In this section I look for the share of Zn replaced by Mg that brings the formation energy of Zn4SeS3 (Amm2) to -0.948 eV/atom, within 0.020 eV/atom, with calculations done in GPAW at the PBE level. Only the settings 0, 25, 50 and 75 % were available for the runs.

The search begins at 50 %, where the result is -1.074 eV/atom. The result is below the target, but with only one run it is not clear in which direction to change the setting, so I ran a second calculation at 0 %, giving -0.787 eV/atom. Drawing a straight line through the last two results, the target would be reached at about 28 %. The closest setting available is 25 %, and it gives -0.942 eV/atom. Finally, 25 % gives -0.942 eV/atom, meeting the target of -0.948 eV/atom after three runs.